We looked for a crystal among 8 films that contain oxygen whose ionisation energy is 6.172 eV, with a tolerance of 0.100 eV. Each candidate was calculated in turn with r2SCAN+D3(BJ)-ATM in the unnamed code. All crystal structures come from an earlier relaxation with r2SCAN.

We start from the band gaps of the candidates, which were calculated before:

| candidate | crystal structure | film | band gap (eV) |
|---|---|---|---|
| MgZn4O5(110) | I4/mmm | 6.4 Å | 1.66 |
| LiNbO3(001) | C2/c | 19.6 Å | 3.20 |
| ZrHf3O8(100) | Cmmm | 10.3 Å | 3.06 |
| LaYO3(10-10) | R32 | 3.5 Å | 3.66 |
| LiNbO2(11-20) | P6_3/mmc | 5.7 Å | 0.20 |
| ScIn2Cu3O6(010) | C2/m | 9.8 Å | 0.86 |
| AlInCu2O4(10-10) | P-3m1 | 13.3 Å | 0.63 |
| TiO2(11-20) | P6_222 | 6.7 Å | 3.16 |

For films that contain oxygen, a larger band gap usually goes along with a higher ionisation energy, based on earlier results. This helped us choose the next candidate.

1. First we calculated AlInCu2O4(10-10): 4.817 eV.
2. The result is too low. ZrHf3O8(100), with a band gap of 3.06 eV, is a candidate with a larger band gap, and it gives 7.206 eV.
3. From a straight line through the last two results, the target lies at a band gap of about 2.01 eV. The nearest candidate left is MgZn4O5(110), with 1.66 eV, giving 5.071 eV.

In the end the search came up empty. To hit 6.172 eV, we would need a crystal whose band gap is between 1.66 eV and 3.06 eV, going by the trend in our results and the rule we followed. There is no untried candidate in that range, so we stopped after three runs. The closest value we saw was 7.206 eV, for ZrHf3O8(100).